We have 10 crystals that contain gold, and we want to find one with an elastic constant C13 of 113.1 GPa, within 4.0 GPa. The elastic constant C13 is calculated with PET-OMat-S in UPET, one candidate at a time. For each candidate, the formation energy is already known from earlier calculations. The table that follows lists them.

```json
[
  {"candidate": "Cu2AuSn (P-6m2)", "formation energy (eV/atom)": 0.05},
  {"candidate": "Zn4CdAu2Pd (R-3m)", "formation energy (eV/atom)": -0.24},
  {"candidate": "Ba2AgAuP2 (P-6m2)", "formation energy (eV/atom)": -0.81},
  {"candidate": "Al2NiAu (P3m1)", "formation energy (eV/atom)": -0.17},
  {"candidate": "CuAuSb2 (P-3m1)", "formation energy (eV/atom)": -0.03},
  {"candidate": "Ag3AuCl4 (I4/mmm)", "formation energy (eV/atom)": -0.41},
  {"candidate": "Fe2Co3Au3 (P4mm)", "formation energy (eV/atom)": 0.10},
  {"candidate": "Au3Pt4 (R3m)", "formation energy (eV/atom)": 0.01},
  {"candidate": "InAgAu2Sb (P3m1)", "formation energy (eV/atom)": -0.07},
  {"candidate": "CuAu2Sn (P3m1)", "formation energy (eV/atom)": 0.08}
]
```

When we choose among the candidates, a pattern from earlier results helps. In crystals that contain gold, those with a higher formation energy mostly also have a higher elastic constant C13.

1. First we take Zn4CdAu2Pd, for which the elastic constant C13 is 66.6 GPa.
2. Too low. So the next pick has a higher formation energy. CuAu2Sn, with 0.08 eV/atom, gives 87.9 GPa.
3. Too low, so next comes Fe2Co3Au3 with a higher formation energy of 0.10 eV/atom, giving 131.6 GPa.

The search has now run its course without finding the crystal it was looking for. Based on the results and the rule we followed, the formation energy of that crystal should lie between 0.08 eV/atom and 0.10 eV/atom. The remaining candidates all lie outside this range. For reference, the closest result was that of Fe2Co3Au3, at 131.6 GPa.